Pressure and the band gap of ZnCdSeS (P3m1)

Target: a band gap of 0.519 eV (within 0.009 eV) for ZnCdSeS (P3m1). The pressure is varied and each setting is calculated with LDA in CP2K 2026.2. The entries for this crystal cover 0, 2, 4 and 6 GPa and no other settings.

At 0 GPa, the starting point, the result is 0.489 eV. Because the first run, at the end of the range, gave too low a value, all remaining candidates lie on one side. The next is 4 GPa, with a result of 0.576 eV. By linear estimate from the last two runs, the target lies near 1.4 GPa. The run at 2 GPa, the closest setting available, gives 0.535 eV. Settings 0 GPa and 2 GPa are adjacent and their results enclose the target of 0.519 eV. Neither lies within the tolerance, so the search ends without a match. The nearest result is 0.535 eV, from 2 GPa. Interpolating linearly gives about 1.3 GPa.